At what pressure does the minimum direct gap of Au2S (Pn-3m) reach 1.79 eV, to within 0.01 eV? In this example we answer that question with PBEsol calculations in Quantum ESPRESSO. Only the following settings are available for the runs: 0, 1, 2 and 4 GPa.

The first run, at 0 GPa, gives 1.90 eV. Our first run sat at one end of the range of settings, and the value it gave was too high. The only way forward is towards the other end, so we try 1 GPa next and obtain 1.85 eV. A linear estimate from the last two runs points to about 2.2 GPa. The nearest setting we can use is 2 GPa, and it gives 1.79 eV. This is near enough to 1.79 eV, so we stop after three runs.